Our goal here is a maximum zone-centre phonon frequency without LO shift of 440.68 cm⁻¹ for Na2LiCuSe2 (P-6m2), within 2.00 cm⁻¹. We vary the biaxial strain in the (0001) plane and calculate each setting with SevenNet-l3i5 in SevenNet. We can only run calculations at -1, -0.5, 0, +0.5 and +1 %, so those are the settings we have to work with.

The first run, at 0 %, gives 424.02 cm⁻¹. That lands below the target. To see which way to go, we run a second time at +1 % and get 408.31 cm⁻¹. A straight line through our last two results says about -1.06 %. We pick -1 %, the setting nearest to it, and get 440.29 cm⁻¹. That is within the tolerance, so we stop here after three runs.

Let's put every run in one table, in the order we made them.

```
strain (%)  max. phonon at Γ, no LO shift (cm⁻¹)
0                                         424.02
1                                         408.31
-1                                        440.29
```